We look for the biaxial strain in the (0001) plane at which the density of NbP (WC type) reaches 6.50 g/cm³, within 0.01 g/cm³, using PET-OMAD-S in UPET 0.3.1. The available settings are 0, +0.5, +1 and +1.5 %, and runs are limited to these.

A first run at 0 % returns 6.62 g/cm³. So far the result is too high. Given that stretching a crystal usually lowers its density, +1 % is the natural next step, and it gives 6.54 g/cm³. A straight line through the last two runs reaches the target at about +1.50 %. The nearest available setting is +1.5 %, which gives 6.51 g/cm³. Target reached: +1.5 % gives 6.51 g/cm³, using three runs in total.